### Identifying a crystal with a chosen density among crystals of space group P6_3/mmc

The density is to be calculated, candidate by candidate, for 15 crystals of space group P6_3/mmc until one matches 4.99 g/cm³ within 0.20 g/cm³. All runs use r2SCAN in VASP. Each candidate's mean atomic mass, known in advance, is given in the table.

| candidate | mean atomic mass (u) |
|---|---|
| Zr3As | 87.15 |
| TiZn2 | 59.54 |
| LaGaAu | 135.20 |
| YCuO2 | 46.11 |
| Sn2CS | 70.37 |
| Ti2SiC | 33.96 |
| NbPbS2 | 91.06 |
| Mg3Ir | 66.28 |
| ScSb | 83.36 |
| RbCoCl3 | 50.15 |
| YCdGe | 91.32 |
| HgTe | 164.09 |
| LiInC | 44.59 |
| HfAg3 | 125.53 |
| TiAlAu | 90.61 |

Guided by earlier results for crystals of space group P6_3/mmc, in which the density is mostly higher where the mean atomic mass is higher, the search proceeds accordingly.

1. First, TiZn2 is calculated, yielding 6.67 g/cm³.
2. Since the value lies above the target, we choose Ti2SiC, a crystal with a lower mean atomic mass (33.96 u). It returns 4.37 g/cm³.
3. Drawing a straight line through the last two results suggests a mean atomic mass near 40.86 u. The nearest remaining candidate is LiInC (44.59 u), giving 4.87 g/cm³.

The search concludes with this crystal, which matches the target.